Which of 8 crystals of space group P6_3mc that contain phosphorus has an elastic constant C33 of 174.1 GPa, within 5.0 GPa? To find out, I calculated the elastic constant C33 for one candidate at a time. I used PET-MAD-S 1.6 in UPET.

Earlier calculations give the formation energy for every candidate. We collect them in the following table.

```
candidate  formation energy (eV/atom)
NaCdP                           -0.38
LiAlPI                          -0.23
KSnP                            -0.47
Al5PC3                          -0.25
NaZnP                           -0.50
NaSnP                           -0.41
ScVSbP                          -0.87
NaHgP                           -0.24
```

Earlier results for crystals of space group P6_3mc that contain phosphorus show a trend. Those with a higher formation energy mostly have a lower elastic constant C33. We use this to guide the choice.

1. The first crystal to be calculated is NaSnP. It gives 49.3 GPa.
2. The last result is below the target. So I looked for a lower formation energy. KSnP has a formation energy of -0.47 eV/atom and gives 48.0 GPa.
3. The rule of thumb did not work for KSnP. Its result moved away from the target. Clearly, the formation energy is not the only factor. The search goes on. Since the value is too low, the search moves to a lower formation energy. The next candidate is ScVSbP, with -0.87 eV/atom. It gives 175.6 GPa.

ScVSbP gives 175.6 GPa, which is close enough to 174.1 GPa. The whole search used three runs.